### Search over share of F replaced by Cl for a set Young's modulus of CsF (rock salt)

CsF (rock salt): which share of F replaced by Cl gives a Young's modulus of 21.79 GPa, to within 0.60 GPa? Calculations with PBEsol in VASP should answer this. The available settings are 0, 25, 50, 75 and 100 %. No runs are possible between or beyond them.

Run 1, at 100 %, gives 17.53 GPa. A value below the target at the end of the range leaves only one direction open. The run with 75 % comes next and gives 18.86 GPa. Drawing a straight line through the last two points puts the target near 20 %. The closest setting on offer is 25 %. Result: 23.37 GPa. The last two runs, joined by a straight line, meet the target at roughly 43 %. Using 50 %, the nearest available, gives 20.58 GPa. Search ended without a match. The target (21.79 GPa) falls between the results for 25 % and 50 %, which are adjacent settings, yet both are outside tolerance. 50 % comes nearest with 20.58 GPa. Linear interpolation puts the target at roughly 39 %.

Each of the runs above appears in the following table, in chronological order.

| share replaced (%) | Young's modulus (GPa) |
|---|---|
| 100 | 17.53 |
| 75 | 18.86 |
| 25 | 23.37 |
| 50 | 20.58 |